Strain along [100] under uniaxial stress needed for a given mean nearest-neighbour distance in SiGe (Imm2)

Question: at which strain along [100] under uniaxial stress does the mean nearest-neighbour distance of SiGe (Imm2) reach 2.3856 Å, within 0.0008 Å? Calculations with PBEsol in VASP answer it. Runs are possible only at the following settings: -1.6, -0.8, 0, +0.8 and +1.6 %.

First run: +1.6 %, giving 2.3957 Å. +0.8 % is chosen next, because the value is too high and stretching a crystal usually moves its atoms apart. It gives 2.3937 Å. A linear estimate from the last two runs gives about -2.44 %. The next run uses the nearest setting, -1.6 %, and gives 2.3802 Å. By a straight line through the last two points, the target lies at about -0.64 %. -0.8 % is nearest and gives 2.3858 Å. This lies within the tolerance of the target, so no further run is needed. Total: four runs.